# Solving for the biaxial strain in the (001) plane at which GaMo3 (Pm-3n) reaches a target mean nearest-neighbour distance

Task: find the biaxial strain in the (001) plane that brings the mean nearest-neighbour distance of GaMo3 (Pm-3n) to 2.555 Å. The result may deviate by 0.001 Å. We compute with PBE in GPAW. We can run the calculation at 0, +0.75, +1.5 and +2.25 %, and at no other setting.

A run at +0.75 % comes first. It returns 2.558 Å. The value so far is too high. We know that stretching a crystal usually moves its atoms apart. The next setting is therefore 0 %. It gives 2.555 Å. This matches the target of 2.555 Å within the tolerance. The search ends after two runs.